## Search among crystals of space group F-43m for a given mean nearest-neighbour distance

Task: find which of 14 crystals of space group F-43m has a mean nearest-neighbour distance of 2.2002 Å, within 0.0500 Å. The mean nearest-neighbour distance is calculated for one candidate at a time with SCAN in GPAW 26.7.0. The mean atomic mass is available for all candidates beforehand:

\begin{tabular}{lr}
\hline
candidate & mean atomic mass (u) \\
\hline
Li2InRh & 58 \\
CsKPdF6 & 44 \\
TiAlAgIr & 94 \\
CsRbCaZnBr6 & 80 \\
Ni2CuSn & 75 \\
Li2AlPd & 37 \\
CsKNiF6 & 38 \\
Li2AlRh & 36 \\
Cu2AuBi & 133 \\
SiGeO4 & 27 \\
TiAlIrRu & 92 \\
Cu2AuSn & 111 \\
SnSiO4 & 35 \\
AlCu2Au & 88 \\
\hline
\end{tabular}

The choice is guided by earlier results for crystals of space group F-43m: a higher mean atomic mass there mostly comes with a larger mean nearest-neighbour distance. First, TiAlAgIr is calculated. Its mean nearest-neighbour distance is 2.6876 Å. Too high. A candidate with a lower mean atomic mass is next, Li2InRh (58 u), which gives 2.7013 Å. Li2InRh runs against the heuristic: its result lies further from the target. Other factors than mean atomic mass matter, so the search continues. Next, with a lower mean atomic mass: SiGeO4 (27 u), giving 1.6289 Å. From a straight line through the last two runs, the target lies near a mean atomic mass of 44 u. CsKPdF6 (44 u) is nearest among the rest and gives 2.1692 Å. This crystal is the one sought, and the search ends.